Here, 13 crystals that contain indium are candidates. One of them should have a volume per atom of 24.9 Å³, within 0.8 Å³. The candidates are calculated one by one with PET-OMat-S, using UPET. The mean atomic mass is already known for each candidate. It is listed below.

| candidate | structure | mean atomic mass (u) |
|---|---|---|
| Rb2InAgF6 | Fm-3m | 50.76 |
| MnInO3 | P6_3/mmc | 43.55 |
| In4CuAg | I422 | 105.12 |
| La6In2CN | Fm-3m | 108.91 |
| GaIn2Sb3 | Imm2 | 110.77 |
| Al4In2AsP5 | P3m1 | 47.28 |
| Sc2Al3InN6 | Cm | 30.81 |
| La2Al3In | Pmm2 | 78.93 |
| InAgS2 | P3m1 | 71.70 |
| GaIn3SbN3 | Pm | 72.25 |
| ScInO3 | R32 | 41.55 |
| Al2GaIn2Sb5 | R3m | 96.21 |
| Al2GaInN4 | Cm | 36.82 |

For crystals that contain indium, earlier results indicate that mean atomic mass and volume per atom mostly rise together. The candidates are chosen with this in mind.

First, GaIn2Sb3 is calculated. The result is 34.3 Å³. The result is too high. A lower mean atomic mass is therefore sought. La2Al3In is chosen (78.93 u), and it gives 25.3 Å³. This crystal is accordingly the one looked for, and no further crystals are examined.